The question is which pressure brings the Fermi velocity of TiTaRu2 (Heusler) to 3.26 ×10⁵ m/s within 0.01 ×10⁵ m/s. It is answered by runs with LDA+SOC in Elk. All calculations start from structures relaxed with PBE. The available settings are limited to 0, 3, 6 and 12 GPa.

The first run, at 12 GPa, gives 3.46 ×10⁵ m/s.

The first run used an end setting. Its result is too high. So the remaining candidates all lie on one side. The run at 3 GPa comes next. It yields 3.28 ×10⁵ m/s.

The result is still short of the target, though it moved the right way. The next run, at 0 GPa, gives 3.22 ×10⁵ m/s.

Neither 0 GPa nor 3 GPa gives a result within the tolerance. They are neighbours, and 3.26 ×10⁵ m/s lies between their results. The nearest is 3 GPa, with 3.28 ×10⁵ m/s. A straight line between the two reaches the target at about 2.0 GPa.

The table lists each run described above, in order.

| pressure (GPa) | mean Fermi velocity (×10⁵ m/s) |
|---|---|
| 12 | 3.46 |
| 3 | 3.28 |
| 0 | 3.22 |